# Tuning the volume per atom of KPb2PCl2 (P-6m2) by pressure

Runs with PBE+D3(BJ) in SIESTA 5.4.2 search for the pressure that brings the volume per atom of KPb2PCl2 (P-6m2) to 27.337 Å³, within 0.200 Å³. The available settings are 0, 2, 4, 6 and 8 GPa, and nothing in between can be run.

At 0 GPa, the first result is 28.825 Å³. Because pressure lowers the volume per atom, a value that is too high calls for a move toward 2 GPa. There the result is 27.379 Å³. That is within the tolerance of the target, so the search ends.